### Finding the biaxial strain in the (001) plane that gives HfGeO4 (I4_1/a) a desired mean nearest-neighbour distance

For HfGeO4 (I4_1/a), the biaxial strain in the (001) plane is sought at which its mean nearest-neighbour distance comes to 1.849 Å, within 0.003 Å, by means of PBEsol calculations performed with VASP. Calculations are available only at -3, -1.5, 0, +1.5 and +3 %, so the answer can be given only in terms of these settings.

At −1.5 %, the initial run produces 1.822 Å. The present value is too low. Given that stretching a crystal usually moves its atoms apart, the appropriate step is towards +1.5 %, and the run at that setting returned 1.851 Å. The result is thus within the tolerance, which concludes the search after two runs. If one interpolates between the runs, exactly 1.849 Å is expected at about +1.29 %.